Among 11 crystals of four elements, I looked for one with a minimum direct gap of 0.69 eV, within 0.10 eV. I calculated the minimum direct gap with r2SCAN+D3(BJ)-ATM in the unnamed code, one candidate at a time.

For reference, this table shows the formation energy of each candidate from earlier calculations.

| candidate | structure | formation energy (eV/atom) |
|---|---|---|
| Sr2NbAlO6 | Fm-3m | -3.34 |
| Zn2SiSnO6 | R3 | -2.03 |
| YV2GaO8 | I-4 | -2.68 |
| LaLuSc2O6 | R3 | -3.84 |
| ScHfTaO6 | P4_2nm | -3.59 |
| Mg2VGaP4 | I-4 | -0.42 |
| LaScAl2O6 | P4/mmm | -3.42 |
| Sr2NbGaO6 | Fm-3m | -3.02 |
| ScIn2Cu3O6 | C2/m | -1.74 |
| LaLuAl2O6 | R32 | -3.60 |
| SiGeSn2O8 | I-4m2 | -2.03 |

Earlier results show that, among crystals of four elements, a higher formation energy mostly goes with a smaller minimum direct gap. This guided which candidate I tried next.

I calculated SiGeSn2O8 first. The result was 2.59 eV.

To bring the value down, I turned to a crystal with a higher formation energy. That was Mg2VGaP4, at -0.42 eV/atom, which gave 0.75 eV.

With this result within the tolerance, the search is over after two runs, and this is the crystal I was after.